Aim: to find which of 11 crystals of two elements has a minimum direct gap of 1.12 eV, within 0.20 eV. The minimum direct gap is calculated with PBE in PySCF 2.15.1, one candidate at a time. The structures used here come from an earlier relaxation carried out with rev-vdW-DF2.

Known mean atomic mass of the candidates:

| candidate | mean atomic mass (u) |
|---|---|
| WSe2 (R3m) | 113.9 |
| MoTe2 (P6_3/mmc) | 117.0 |
| GeS (Pnma) | 52.3 |
| BN (NiAs type) | 12.4 |
| GeSe (Pnma) | 75.8 |
| SnSe (Pnma) | 98.8 |
| BN (Fmm2) | 12.4 |
| CrSe2 (P6_3/mmc) | 70.0 |
| BN (P6_3/mmc) | 12.4 |
| PbBr2 (R-3m) | 122.3 |
| BN (wurtzite) | 12.4 |

The choice is guided by earlier results for crystals of two elements: in most of them, a higher mean atomic mass is accompanied by a smaller minimum direct gap.

Candidate 1: BN (NiAs type). Result: 5.10 eV.

This is too high, so a crystal with a higher mean atomic mass is taken next: SnSe, with 98.8 u. It gives 0.65 eV.

Too low. Moving to a lower mean atomic mass, the search takes GeSe, whose mean atomic mass is 75.8 u, and obtains 0.90 eV.

The last two results, taken on a straight line, point to a mean atomic mass of about 55.6 u. The next candidate is therefore GeS (52.3 u), giving 1.15 eV.

This is the crystal that was sought, and the search ends.